# Screening crystals that contain aluminium for a given volume per atom

Which of 12 crystals that contain aluminium has a volume per atom of 22.637 Å³, within 0.800 Å³? We calculate the volume per atom one candidate at a time with SevenNet-l3i5+D3(BJ) in SevenNet 0.13.0. The following table gives the known mean atomic mass for all candidates.

```
candidate    structure  mean atomic mass (u)
AlGa2As3N6          Cm                  39.6
Al3InN4           Amm2                  31.5
Al2GaBi3          Imm2                 125.1
Y3AlGa4N8         C222                  42.8
Al3In3Se4S2         Cm                  67.1
AlGaInN3          Imm2                  42.3
TaNbAl2N4O2         P1                  41.6
Al2SbPO8          P222                  27.9
LaScAl2O6          R32                  33.4
AlInP2             R3m                  50.9
Al2GaInN4           Cm                  36.8
InAlSb2          I-42d                  96.3
```

Earlier results for crystals that contain aluminium show that those with a higher mean atomic mass mostly have a larger volume per atom. This guides the choice of candidates. Starting with LaScAl2O6, we obtain 10.266 Å³. The value is short of the target, so we pick Al3In3Se4S2, whose mean atomic mass is higher at 67.1 u. The calculation gives 26.028 Å³. A straight line through the last two results puts the target at a mean atomic mass of about 59.8 u. Of the remaining candidates, AlInP2 comes nearest (50.9 u), and it gives 22.610 Å³. This is within the tolerance, so this crystal is the one sought.